### Tuning the maximum zone-centre phonon frequency without LO shift of C (Fmmm) through the strain along [100] under uniaxial stress

The aim of this part of the work was to locate the strain along [100] under uniaxial stress for which the maximum zone-centre phonon frequency without LO shift of C (Fmmm) equals 1500.65 cm⁻¹ within a tolerance of 3.00 cm⁻¹. The calculations were carried out with GFN1-xTB in tblite 0.8.0. Since runs are possible only at -1, 0, +1 and +2 %, the answer is restricted to these values.

Starting at +2 %, we obtain 1470.58 cm⁻¹.

With the first run at the edge of the range giving too low a value, the search could continue in one direction only, and the run at +1 % then gave 1484.38 cm⁻¹.

Drawing a straight line through the last two points suggests that the target is reached at roughly -0.2 %. At the nearest available setting, 0 %, the calculation yields 1498.86 cm⁻¹.

This value lies within the tolerance, so the search was complete after three runs.

The runs described above are summarized in the following table in the sequence in which they were made.

```
strain (%)  max. phonon at Γ, no LO shift (cm⁻¹)
2                                        1470.58
1                                        1484.38
0                                        1498.86
```